My question here is simple: what biaxial strain in the (110) plane brings the density of SiGeSn2O8 (I-4) to 6.09 g/cm³, give or take 0.01 g/cm³? To find out, I ran rigid-ion Morse calculations in LAMMPS 22 Jul 2025. I could only run the calculations at -0.8, 0, +0.8 and +1.6 %, so the answer has to come from those settings.

The first calculation, at +1.6 %, comes out at 6.03 g/cm³.

So far the value was too low. It is well established that stretching a crystal usually lowers its density, so the next setting to try was 0 %, and it gave 6.15 g/cm³.

Drawing a straight line through the last two results, I expect the target near +0.80 %. I ran the closest available setting, +0.8 %, and got 6.09 g/cm³.

That is close enough to the target of 6.09 g/cm³, so the search ends after three runs.